Which biaxial strain in the (110) plane brings the volume per atom of Zr2SiGeO8 (I-4) to 10.9 Å³? We accept anything within 0.1 Å³. To find out, we run PET-OMat-S in UPET 0.3.1. The catch is that runs exist for -1.5, 0, +1.5 and +3 % and for nothing in between.

The search begins at 0 %, which gives 10.4 Å³. The value came out too low. What we know is that stretching a crystal usually gives it more volume. So +1.5 % is the sensible next step. It gives 10.6 Å³. Use the last two points for a linear estimate. That gives about +3.8 %. The available setting nearest to it is +3 %, with 10.8 Å³. This is close enough to 10.9 Å³. We are done, after three runs.